This entry searches 8 crystals that contain molybdenum for an elastic constant C33 of 284.22 GPa within 20.00 GPa, calculating one candidate at a time by PET-OMat-S in UPET 0.3.1.

From earlier calculations, the candidates have the formation energies shown here.

```
candidate  structure  formation energy (eV/atom)
WMoSb2         P-6m2                      0.5005
NbV4MoC6       P-6m2                     -0.1936
NbMo3N4        P-6m2                     -0.6327
Zr2TiMoN4       P3m1                     -1.1494
CoMoGe         P-62m                     -0.1096
Ga3Mo2          P4/m                      0.0084
NiMo          P4/nmm                      0.0690
Ru5Mo3           R32                      0.1333
```

For crystals that contain molybdenum, earlier results show that a lower elastic constant C33 mostly comes with a higher formation energy. This guides my choice among the candidates. A first calculation, for Zr2TiMoN4, gives an elastic constant C33 of 558.57 GPa. Since the result lies above the target, I choose a candidate with a higher formation energy. It is NbMo3N4 (-0.6327 eV/atom), and the result is 741.50 GPa. The result for NbMo3N4 moved away from the target, against the rule of thumb, so formation energy is not all that counts. I continue the search. Since the result lies above the target, I choose a candidate with a higher formation energy. It is Ru5Mo3 (0.1333 eV/atom), and the result is 332.90 GPa. That is too high, so I turn to a crystal with a higher formation energy: WMoSb2, whose formation energy is 0.5005 eV/atom. It gives 298.16 GPa. The search is complete after four runs, since this is the crystal sought.